# Searching films that contain lithium for a given ionisation energy

Among 10 films that contain lithium, I looked for one with an ionisation energy of 5.05 eV to within 0.10 eV, running HSE03 in VASP 6.6.1 on one candidate after the other. The crystal structures were relaxed with PBE beforehand, and these calculations use those geometries. Earlier calculations give the band gap for every candidate, listed below.

```
candidate        crystal structure                     film  band gap (eV)
Li2S(111)             antifluorite                   13.2 Å          4.200
NaLi2Bi(0001)                    –   8 Å, Na at the surface          0.354
Li3Bi(0001)                      –   8 Å, Li at the surface          1.281
Li2Te(111)                       –  11 Å, Li at the surface          3.400
Li3AgBrCl3(100)               I4mm                    5.2 Å          4.467
LiCuHBr(11-20)                 R3m                    7.5 Å          3.659
Na2Li4Te3(111)                   –  11 Å, Na at the surface          1.999
Li4Cu2Te3(111)                   –  11 Å, Cu at the surface          1.840
Li3As(110)                   Fm-3m                   10.8 Å          1.438
Li4In2Te3(111)                   –  11 Å, In at the surface          2.044
```

Among films that contain lithium, a larger band gap has mostly gone with a higher ionisation energy in earlier results, so the next candidate is chosen accordingly. For Li4In2Te3(111), the first candidate, the result is 4.70 eV. Since the value falls short, a candidate with a larger band gap comes next. That is Li2Te(111) (3.400 eV), which gives 5.01 eV. That matches the target within the tolerance, so the search stops with this crystal.